The question here is which of 15 crystals of space group Imm2 has a band gap of 3.626 eV, to within 0.200 eV. I calculated the band gap of the candidates one after another with AM05, using SIESTA. Before these calculations, I had relaxed all structures with PBEsol. The following table lists the mean atomic mass, already known for every candidate.

\begin{tabular}{lr}
\hline
candidate & mean atomic mass (u) \\
\hline
CaHfAl2O6 & 37 \\
ZnCdHgSe3 & 103 \\
BaCaZr2O6 & 46 \\
YScInN3 & 48 \\
CoNi3Si3Ge & 49 \\
Zn2CdSeS2 & 64 \\
SrHfAl2O6 & 42 \\
ZrNbVN3 & 46 \\
ZnCdHgS3 & 79 \\
Si2Ge3Pb & 80 \\
Sc2GeTe2Se2 & 82 \\
Si2GeSnO8 & 31 \\
GeSb2Te3Se & 111 \\
BaHfAl2O6 & 47 \\
GeBi2Te3Se & 136 \\
\hline
\end{tabular}

For crystals of space group Imm2, previous results indicate that the band gap is mostly smaller when the mean atomic mass is higher. This guided my selection.

I started the search with Sc2GeTe2Se2, whose band gap came out as 0.235 eV.

The value falls short of the target. I therefore chose a candidate with a lower mean atomic mass, namely CaHfAl2O6 (37 u), and obtained 4.118 eV.

A straight line through the last two results puts the target at a mean atomic mass of about 43 u. Of the remaining candidates, SrHfAl2O6 comes closest, at 42 u, and it gave 4.007 eV.

This is too high, so I turned to a crystal with a higher mean atomic mass: CoNi3Si3Ge, whose mean atomic mass is 49 u. It gave 0.000 eV.

This is too low, so I turned to a crystal with a lower mean atomic mass: BaCaZr2O6, whose mean atomic mass is 46 u. It gave 3.663 eV.

This crystal is therefore the one I was looking for.